Which of 14 crystals that contain sulfur reaches a mean nearest-neighbour distance of 2.455 Å, within 0.020 Å? Each candidate is calculated in turn with LDA in SIESTA.

The candidates and their known mean atomic mass are these:

| candidate | mean atomic mass (u) |
|---|---|
| NbVTeS3 (P3m1) | 61.3 |
| Li8SO3 (Pm-3m) | 11.3 |
| ZrSnSe2S2 (P3m1) | 72.0 |
| WMoS4 (Pmmn) | 68.0 |
| ReTeS (P6_3mc) | 115.3 |
| ZnCd3S4 (P-43m) | 66.4 |
| MgS (wurtzite) | 28.2 |
| ZrSnSe3S (P3m1) | 79.8 |
| Sn4TeSeS2 (C2/m) | 93.2 |
| NaCrS2 (R-3m) | 34.8 |
| Sr3SeS2 (P-3m1) | 67.7 |
| CdPbS2 (Cm) | 95.9 |
| TiMoS4 (P-6m2) | 45.3 |
| Mo2Sn2Se7S (P3m1) | 84.5 |

Earlier results for crystals that contain sulfur show that those with a higher mean atomic mass mostly have a larger mean nearest-neighbour distance. The choice of candidate follows this rule.

1. First, NaCrS2 is calculated, giving 2.477 Å.
2. Since the result is too high, MgS is taken next, with its lower mean atomic mass of 28.2 u. It gives 2.439 Å.

The target of 2.455 Å is met by MgS, with 2.439 Å.